### Matching an elastic constant C11 within crystals that contain tin

Target: an elastic constant C11 of 81.70 GPa ± 4.00 GPa, among 11 crystals that contain tin. Each elastic constant C11 is calculated individually with PET-OMat-S in UPET.

For each candidate, the volume per atom is already known from previous calculations:

| candidate | volume per atom (Å³) |
|---|---|
| CdSnTeSe (R3m) | 28.552 |
| Mg2SnS3 (P-3m1) | 20.299 |
| Ti4ZnSnC2 (P-6m2) | 14.491 |
| CsLiSnN2 (P-4m2) | 19.816 |
| AgAu2Sn (P-6m2) | 22.471 |
| Ge3Sn3N8 (P-6) | 14.657 |
| CuAuPd2Sn2 (P-3m1) | 17.626 |
| LiAgSnSb2 (P-4m2) | 28.442 |
| Li4InAgSn2 (R-3m) | 18.607 |
| Hf6GaSn (P-6m2) | 21.047 |
| CuSn2 (fluorite) | 22.865 |

Previous results for crystals that contain tin show volume per atom and elastic constant C11 moving in opposite directions in most cases, with a larger volume per atom usually paired with a lower elastic constant C11. This guides the selection. The search begins with CdSnTeSe, whose elastic constant C11 is 55.02 GPa. Since the value is too low, we choose LiAgSnSb2, whose volume per atom is smaller at 28.442 Å³. The result is 59.85 GPa. The value falls short. CuSn2, with a smaller volume per atom of 22.865 Å³, is tried next and gives 104.43 GPa. Status: no hit. The results collected so far and the search rule narrow the volume per atom of the wanted crystal to between 22.865 Å³ and 28.442 Å³. None of the candidates not yet run lies inside this window. The closest value was 59.85 GPa, for LiAgSnSb2.